### Biaxial strain in the (11-20) plane as a means of setting the minimum direct gap of In2S3 (R-3c)

The question addressed here is what biaxial strain in the (11-20) plane gives In2S3 (R-3c) a minimum direct gap of 1.96 eV, allowing a deviation of 0.02 eV. It is answered by calculations with GLLB-SC in GPAW 26.7.0. Structural relaxation was carried out beforehand with PBEsol, and the resulting structures were used without further change. The available settings are limited to -1.5, 0, +1.5 and +3 %.

The value obtained at 0 %, the starting point, is 1.91 eV. The value is too low. To establish which way to move, a further run is made at +1.5 %, with the result 1.69 eV.

The last step went in the wrong direction, so the next run is made on the other side, at -1.5 %, giving 2.00 eV. The target of 1.96 eV lies between the results for -1.5 % and 0 %, which are neighbouring settings, but neither result falls within the tolerance. The closer of the two is -1.5 %, with 2.00 eV. Linear interpolation between the two results places the target at about -0.8 %.

All of the runs discussed so far are collected in the table below, in chronological order.

| strain (%) | minimum direct gap (eV) |
|---|---|
| 0 | 1.91 |
| 1.5 | 1.69 |
| -1.5 | 2.00 |